# Selection of a candidate from crystals that contain selenium on the basis of degree of spin polarisation near the Fermi level

We sought, among 10 crystals that contain selenium, a crystal with a degree of spin polarisation near the Fermi level of 16.1 %, within 3.0 %. The degree of spin polarisation near the Fermi level was calculated for one candidate at a time with LDA in FLEUR. Prior to these calculations, the geometries were optimised with PBEsol.

The mean atomic mass of each candidate is already known and is listed below.

<table>
<tr><th>candidate</th><th>structure</th><th>mean atomic mass (u)</th></tr>
<tr><td>CdCoSe2</td><td>R3m</td><td>82.3</td></tr>
<tr><td>Fe2TeSe</td><td>P-6m2</td><td>79.6</td></tr>
<tr><td>Li2CrSe2</td><td>P-4m2</td><td>44.8</td></tr>
<tr><td>Pr2SeO2</td><td>P-3m1</td><td>78.6</td></tr>
<tr><td>Li2CoSe2</td><td>P-4m2</td><td>46.2</td></tr>
<tr><td>CaMn2Se3</td><td>P-3m1</td><td>64.5</td></tr>
<tr><td>CrSe</td><td>NiAs type</td><td>65.5</td></tr>
<tr><td>MnHgSeS</td><td>R3m</td><td>91.6</td></tr>
<tr><td>Li2VSe2</td><td>P-4m2</td><td>44.6</td></tr>
<tr><td>VAgSeO</td><td>Pmm2</td><td>63.4</td></tr>
</table>

Previous results for crystals that contain selenium show a general tendency for the degree of spin polarisation near the Fermi level to be lower when the mean atomic mass is higher, and candidates were chosen with this in mind.

1. The first candidate is VAgSeO, for which the degree of spin polarisation near the Fermi level comes out at 32.9 %.
2. As the result exceeds the target, we turned to CrSe, whose mean atomic mass is higher (65.5 u). The calculated value is 17.7 %.

The search thus ends with this crystal, whose value agrees with the target of 16.1 % within the tolerance.